The question is simple to state: what biaxial strain in the (001) plane gives Ba3Ti2O7 (Fmm2) an effective electron mass of 0.839 mₑ, to within 0.005 mₑ? Calculations with PBEsol in VASP 6.6.1 provide the answer. I can only run the calculation at the following settings: -1, 0, +1 and +2 %.

I start with a run at −1 % and obtain 0.824 mₑ. Since I began at an extreme setting and the value was too low, every remaining candidate lies on one side of it. I therefore move to 0 % and obtain 0.837 mₑ. The result is close enough to the target, so I end the search after two runs.